### Density of NbW3S8 (Pmm2) as a function of biaxial strain in the (010) plane

We look for the biaxial strain in the (010) plane at which NbW3S8 (Pmm2) has a density of 6.701 g/cm³, within 0.020 g/cm³. The runs use r2SCAN+D3(BJ) in the unnamed plane-wave code. The set of settings for which results can be obtained is limited to 0, +1.2, +2.4 and +3.6 %.

The first run, at +3.6 %, gives 6.434 g/cm³. With the value too low, the next setting is chosen on the side indicated by physics: stretching a crystal usually lowers its density. This gives +2.4 %, with the result 6.564 g/cm³.

The linear estimate from the last two runs is about +1.1 %. The next run is at the nearest setting, +1.2 %, and gives 6.697 g/cm³. With 6.697 g/cm³ at +1.2 %, the condition is fulfilled after three runs.